Strain along [100] under uniaxial stress needed for a target transverse strain in BaHfGe2Cl (Cc)

Target: a transverse strain of -0.370 % for BaHfGe2Cl (Cc), within 0.040 %. Setting varied: strain along [100] under uniaxial stress. Method: PBE in CP2K. The data set covers -2.4, -1.2, +1.2 and +2.4 % and no other settings.

The first run, at -2.4 %, gives 0.512 %.

Because a crystal that is stretched in one direction usually shrinks across it, a value that is too high calls for a move to -1.2 %. The run with -1.2 % gives 0.252 %.

A linear estimate places the target at about +1.7 %. So the next run is at +1.2 %, which gives -0.244 %.

Still short of the target. We continue in the same direction to +2.4 %, which gives -0.455 %.

There is no setting within the tolerance. The target, -0.370 %, lies between the results for +1.2 % and +2.4 %. No other setting falls between these two. Of the two, +2.4 % is closer, with -0.455 %. A linear estimate for the target is about +1.9 %.

The following table gives every run in order.

```
strain (%)  transverse strain (%)
-2.4                        0.512
-1.2                        0.252
1.2                        -0.244
2.4                        -0.455
```